This brief searches 10 crystals that contain phosphorus for a density of 4.6 g/cm³ within 0.1 g/cm³. Candidates are calculated one by one with PET-MAD-S 1.6 in UPET 0.3.1. Each candidate's mean atomic mass is known in advance:

| candidate | structure | mean atomic mass (u) |
|---|---|---|
| Al5As4P | Cm | 47 |
| MgRu6As2P2 | Amm2 | 77 |
| Al4SbAs2P | Pmm2 | 51 |
| Al3In2As3P2 | Imm2 | 60 |
| AlGa3As3P | Pmm2 | 61 |
| Rb2AgPO4 | P2_1/m | 47 |
| Nb2AsP | Imm2 | 73 |
| B2SbP3 | P3m1 | 39 |
| Ga5AsP4 | R3m | 55 |
| Cu3SbP | P-6m2 | 69 |

In crystals that contain phosphorus, as earlier results show, a higher density mostly accompanies a higher mean atomic mass. The search uses this as a guide.

1. First comes Ga5AsP4. Its density is 4.4 g/cm³.
2. The last result is too low, so a crystal with a higher mean atomic mass comes next: Al3In2As3P2, at 60 u. It gives 4.1 g/cm³.
3. Against the rule of thumb, Al3In2As3P2 lands further from the target. The mean atomic mass alone does not decide the outcome, and the search goes on. As the value is below the target, Cu3SbP is chosen next for its higher mean atomic mass of 69 u. It yields 6.1 g/cm³.
4. By a linear estimate, the target corresponds to a mean atomic mass of about 62 u. Of the remaining candidates, AlGa3As3P is closest at 61 u. Its result is 4.6 g/cm³.

The search ends with this crystal, which meets the target after four runs.